The effective hole mass of 11 crystals of four elements is calculated one candidate at a time, with PW91 in ABINIT 10.8.3, until one reaches 0.29 mₑ within 0.02 mₑ. Before these calculations, each structure was relaxed with PBEsol. Earlier calculations provide the band gap listed below for each candidate.

```
candidate	structure	band gap (eV)
ScGaInN3	P3m1	1.64
Mg2ZnCdS4	P3m1	1.97
Mg2ZnCdTe4	P3m1	1.18
MgZn2CdTe4	Cm	1.22
CsRbGe2Cl6	P4/mmm	0.63
Mg2ZnCdSe4	P3m1	1.28
CsTlGe2Cl6	P4/mmm	0.61
AlIn3As2P2	Cm	0.61
KNa2BiF6	Fm-3m	3.34
ScAl2GaN4	P4mm	0.79
MgZn2CdSe4	Cm	1.27
```

Among crystals of four elements, those with a larger band gap have mostly had a larger effective hole mass in earlier results, and the search uses this.

MgZn2CdTe4 is calculated first and gives 0.25 mₑ. The result lies below the target, so Mg2ZnCdSe4 is tried next, as its band gap is larger (1.28 eV). It gives 0.40 mₑ. The value lies above the target, so MgZn2CdSe4 is chosen for its smaller band gap, 1.27 eV. It yields 0.30 mₑ. This is within the tolerance, and the search stops at this crystal after three runs.